Using VASP 6.6.1 and r2SCAN, a series of runs was performed on SrAu2 (P6/mmm) to locate the biaxial strain in the (0001) plane at which its maximum zone-centre phonon frequency without LO shift equals 121.2 cm⁻¹ within 0.7 cm⁻¹. Only the following settings can be computed: -1.5, -1, -0.5 and 0 %.

The value obtained at −1 %, the starting point, is 130.0 cm⁻¹.

Being above the target, the first value does not by itself indicate how to proceed, so 0 % is tried next and gives 121.2 cm⁻¹. The search ends at 0 %, where the value of 121.2 cm⁻¹ meets the target. In total, two runs were needed.